For CuCl (wurtzite), we look for the strain along [1-100] under uniaxial stress at which the uniaxial stress equals 0.501 GPa within a tolerance of 0.050 GPa. The answer is found by running PBE calculations in VASP at several settings. Calculations in this data set can be run only at -1.6, -0.8, +0.8 and +1.6 %, and no intermediate settings are available.

The initial run is made at −1.6 % and gives −0.471 GPa. The result up to here was too low. Given that more stretching needs more tensile stress, the appropriate next setting was +0.8 %, and it gave 0.241 GPa. A straight line through the last two runs reaches the target at about +1.68 %. The nearest available setting is +1.6 %, and the run there gives 0.490 GPa. As this lies within the tolerance of the target, the search ended at this point.

The following table records each of the runs described above, kept in the order in which they were made.

| strain (%) | uniaxial stress (GPa) |
|---|---|
| −1.6 | −0.471 |
| 0.8 | 0.241 |
| 1.6 | 0.490 |